Among 10 crystals with the cubic Laves structure, one with a density of 13.5 g/cm³, within 0.5 g/cm³, is sought. Candidates are calculated one at a time with PBE in the unnamed plane-wave code. For all candidates, the mean atomic mass is known in advance:

| candidate | mean atomic mass (u) |
|---|---|
| ZrB2 | 37.61 |
| Os2Bi | 196.48 |
| Mg2O | 21.54 |
| CsIr2 | 172.45 |
| Au2Pd | 166.79 |
| LiGa2 | 48.80 |
| BaBe2 | 51.78 |
| Rb2Ir | 121.05 |
| K2Ti | 42.02 |
| Cu2Au | 108.02 |

The choice is guided by earlier results for crystals with the cubic Laves structure, in which the density is mostly higher where the mean atomic mass is higher.

The search starts with Rb2Ir, which gives 6.2 g/cm³. This result is too low, so a crystal with a higher mean atomic mass is taken next: Os2Bi, with a mean atomic mass of 196.48 u. It gives 17.3 g/cm³. A linear estimate from the last two results places the target near a mean atomic mass of 170.66 u. The closest remaining candidate is CsIr2 (172.45 u), which gives 13.4 g/cm³. This crystal is therefore the one sought, found after three runs.